Among 10 crystals that contain lanthanum, we look for one whose mean nearest-neighbour distance is 3.35 Å, allowing 0.05 Å. Each candidate's mean nearest-neighbour distance is calculated in turn using TPSS in VASP 6.6.1.

For each candidate, the mean atomic mass is known in advance, as the following table shows.

```json
[
  {"candidate": "LaVO4", "structure": "I4_1/amd", "mean atomic mass (u)": 42},
  {"candidate": "LaTiAlSnO6", "structure": "F-43m", "mean atomic mass (u)": 43},
  {"candidate": "LaBi", "structure": "rock salt", "mean atomic mass (u)": 174},
  {"candidate": "LaAlO3", "structure": "cubic perovskite", "mean atomic mass (u)": 43},
  {"candidate": "LaLuO3", "structure": "P3m1", "mean atomic mass (u)": 72},
  {"candidate": "La3InN", "structure": "Pm-3m", "mean atomic mass (u)": 109},
  {"candidate": "LaSb", "structure": "rock salt", "mean atomic mass (u)": 130},
  {"candidate": "LaH2", "structure": "fluorite", "mean atomic mass (u)": 47},
  {"candidate": "LaP", "structure": "rock salt", "mean atomic mass (u)": 85},
  {"candidate": "La2CuO4", "structure": "I4/mmm", "mean atomic mass (u)": 58}
]
```

Within crystals that contain lanthanum, those with a higher mean atomic mass have in earlier results mostly shown a larger mean nearest-neighbour distance, so the mean atomic mass serves as a guide when choosing among the candidates.

Beginning with LaLuO3, we find a mean nearest-neighbour distance of 2.28 Å. Since the result is below the target, we turn to a crystal with a higher mean atomic mass, namely LaBi (174 u). It gives 3.32 Å. This is the crystal we were looking for, so the search ends here after two runs.